The aim here is to find the share of Ge replaced by Sn at which the formation energy of Si11Ge3C2 (Cm) reaches 0.3065 eV/atom, within 0.0090 eV/atom. The calculations use PBEsol in GPAW. Calculations were possible only at 0, 33.3, 66.7 and 100 %.

We start at 0 %, which gives 0.2178 eV/atom. Because the starting setting was already at the edge of the range, a result that is too low leaves the search with only one direction to move in. Trying 66.7 % next gives 0.3239 eV/atom. The runs at 0 % and 66.7 % lie on either side of the target, so we go to 33.3 % between them, which gives 0.2773 eV/atom. The settings 33.3 % and 66.7 % are neighbours, and the target of 0.3065 eV/atom lies between their results, yet neither result falls within the tolerance. The closer of the two is 66.7 %, with 0.3239 eV/atom. A straight line between the two results reaches 0.3065 eV/atom at about 54 %.